Effect of strain along [0001] under uniaxial stress on the density of CuSn (NiAs type)

Calculations with PBEsol, performed in SIESTA, are used to determine the strain along [0001] under uniaxial stress at which CuSn (NiAs type) attains a density of 8.193 g/cm³, within 0.005 g/cm³. The setting can take only the values 0, +0.75, +1.5 and +2.25 %, and no others are available for calculation.

Starting at 0 %, the calculation gives 8.252 g/cm³. At this stage the result was too high. It is known that stretching a crystal usually lowers its density. Accordingly, the search moved to +1.5 %, where the calculated value was 8.190 g/cm³. This satisfies the tolerance. In total the search comprised two runs.